### A prescribed mean nearest-neighbour distance for ZrHfTi2S8 (Pm) and the biaxial strain in the (001) plane required to reach it

The biaxial strain in the (001) plane at which the mean nearest-neighbour distance of ZrHfTi2S8 (Pm) attains 2.4378 Å, to within 0.0010 Å, is to be determined. For this purpose, calculations are carried out with PBEsol using the unnamed code. The settings open to calculation are restricted to -3.6, -2.4, -1.2 and 0 %.

The starting point is 0 %, for which 2.4649 Å is found. The value obtained so far is too high. Since stretching a crystal usually moves its atoms apart, the next run is made at −1.2 %, which gives 2.4566 Å.

A linear estimate from the last two runs places the target at about −3.9 %. The run is therefore made at −3.6 %, the nearest available setting, and yields 2.4385 Å. This value lies within the tolerance of the target, so the search is concluded after three runs.

A summary of every run described so far is provided below, with the runs listed in the order in which they were made.

| strain (%) | mean nearest-neighbour distance (Å) |
|---|---|
| 0 | 2.4649 |
| −1.2 | 2.4566 |
| −3.6 | 2.4385 |